### Search across crystals of space group I-4 for a given minimum direct gap

This workflow searches 15 crystals of space group I-4 for a minimum direct gap of 0.9 eV, accepting results within 0.1 eV. Each candidate is calculated in turn with r2SCAN in VASP.

Earlier calculations give the following values of formation energy for the candidates.

| candidate | formation energy (eV/atom) |
|---|---|
| ZnGa2Se4 | −0.769 |
| GaIn4P5 | −0.393 |
| Zn5Te4Se | −0.615 |
| In2HgTe4 | −0.407 |
| Al2HgS4 | −0.996 |
| Sr2WTeO8 | −2.431 |
| InCu2BSe4 | −0.350 |
| Al2HgTe4 | −0.479 |
| Hf2TaAlO8 | −3.535 |
| HfSi5N8 | −1.214 |
| Tl2HgTe4 | −0.163 |
| HfGe5Pb4 | 0.278 |
| Ga2HgTe4 | −0.371 |
| BaZrHfSnO6 | −3.160 |
| Hf2NbGaO8 | −3.253 |

For crystals of space group I-4, earlier calculations indicate that a smaller minimum direct gap mostly accompanies a higher formation energy. The candidates are ranked accordingly.

The calculation for Al2HgS4, the first candidate, yields a minimum direct gap of 2.6 eV. As the value exceeds the target, a crystal with a higher formation energy is chosen next. This is HfGe5Pb4, at 0.278 eV/atom, and the result is 0.3 eV. Drawing a straight line through the two most recent results points to a formation energy near −0.054 eV/atom. We therefore try Tl2HgTe4 (−0.163 eV/atom) and obtain 0.2 eV. The rule of thumb fails for Tl2HgTe4, whose result lies further from the target. The formation energy alone does not decide the outcome, and the search carries on. Since the value is too low, ZnGa2Se4 is tried next because of its lower formation energy of −0.769 eV/atom. Its result is 2.0 eV. Linear estimate for the formation energy at the target: about −0.399 eV/atom. Nearest remaining candidate: GaIn4P5, at −0.393 eV/atom, giving 1.2 eV. A straight line through the last two results puts the target at a formation energy of about −0.252 eV/atom. Of the remaining candidates, InCu2BSe4 comes closest (−0.350 eV/atom), and it gives 1.0 eV. This is the crystal the search was looking for, so it ends here.